## Which pressure gives Cu2WSe2S2 (Fmm2) the wanted mean nearest-neighbour distance

The goal is to find the pressure at which the mean nearest-neighbour distance of Cu2WSe2S2 (Fmm2) comes to 2.295 Å, give or take 0.001 Å. The tool for this is MACE-MPA-0+D3(BJ), run in MACE 0.3.16. The calculations could be run only at 0, 2, 4 and 6 GPa.

We start at 0 GPa. The result is 2.300 Å.

A known effect guides the next step: pressure usually brings the atoms closer together. The value so far is too high. So the search moves to 2 GPa. That run gives 2.295 Å. The value falls within the tolerance. With two runs, the search is complete.